Screening crystals that contain tantalum for a chosen density

The aim was to find, among 10 crystals that contain tantalum, one whose density is 7.48 g/cm³ to within 0.30 g/cm³. I used SevenNet-0+D3(BJ) in SevenNet 0.13.0 and calculated one candidate at a time.

I already had the mean atomic mass for each candidate, as given below.

| candidate | structure | mean atomic mass (u) |
|---|---|---|
| TaN | I4_1md | 97.48 |
| LiTa2CuO6 | R-3 | 52.84 |
| LiTa2AuO6 | R3 | 66.18 |
| Na3LiTa2Nb2O12 | Cm | 40.78 |
| YScTaNbO8 | P2 | 44.64 |
| TaSbF8 | P2/m | 45.47 |
| Ba2TaAlO6 | Fm-3m | 57.86 |
| Na2TaNbO6 | Amm2 | 41.58 |
| Ba2TaAsO6 | Fm-3m | 62.65 |
| TaAs | I4_1md | 127.94 |

For crystals that contain tantalum, earlier results indicate that a higher mean atomic mass mostly goes with a higher density, and I chose the candidates with this in mind.

For the first candidate, TaN, the density is 15.06 g/cm³. Since the result is too high, the next candidate has a lower mean atomic mass. I chose Na2TaNbO6 (41.58 u), which gives 4.13 g/cm³. A straight line through the last two results puts the target at a mean atomic mass of about 58.71 u. Of the remaining candidates, Ba2TaAlO6 comes closest (57.86 u), and it gives 7.49 g/cm³. This is the crystal sought, with a value that matches 7.48 g/cm³ within the tolerance.